A surface energy of 0.557 J/m², within 0.030 J/m², is sought among 14 films that contain phosphorus. Candidates are calculated one after another with r2SCAN+D3(BJ)-ATM in the unnamed plane-wave code.

The following table shows the mean nearest-neighbour distance for each candidate, taken from earlier calculations.

| candidate | crystal structure | film | mean nearest-neighbour distance (Å) |
|---|---|---|---|
| GaIn4P5(11-20) | R3m | 6.1 Å | 2.4690 |
| AlGaInP3(11-20) | P3m1 | 9.9 Å | 2.3670 |
| Al6As5P(10-10) | P31m | 18.1 Å | 2.4051 |
| CsCd4P3(11-20) | R-3m | 10.9 Å | 2.6992 |
| RuPSe(010) | P2_1/c | 5.9 Å | 2.3064 |
| AlGa3As2P2(010) | Cm | 9.8 Å | 2.3599 |
| In4AsP3(11-20) | P3m1 | 6.3 Å | 2.5377 |
| Sr2ZnAsP(110) | Cmc2_1 | 4.1 Å | 2.5746 |
| SrCaZn4P4(010) | C2/m | 6.0 Å | 2.4825 |
| Ga2SbP(11-20) | R3m | 6.2 Å | 2.4154 |
| Nb2AsP(010) | Pc | 9.6 Å | 2.5043 |
| BaNaP(10-10) | P-62m | 20.4 Å | 3.0596 |
| La5As4P(010) | Immm | 9.1 Å | 3.0215 |
| ZnAlPS(11-20) | R3m | 5.7 Å | 2.2774 |

Earlier results for films that contain phosphorus show that those with a larger mean nearest-neighbour distance mostly have a lower surface energy. This trend guided the choice of candidates.

The search begins with Sr2ZnAsP(110), which gives 0.816 J/m². The result is above the target. So the next candidate has a larger mean nearest-neighbour distance: CsCd4P3(11-20), at 2.6992 Å. It gives 0.564 J/m². This crystal is therefore the one sought.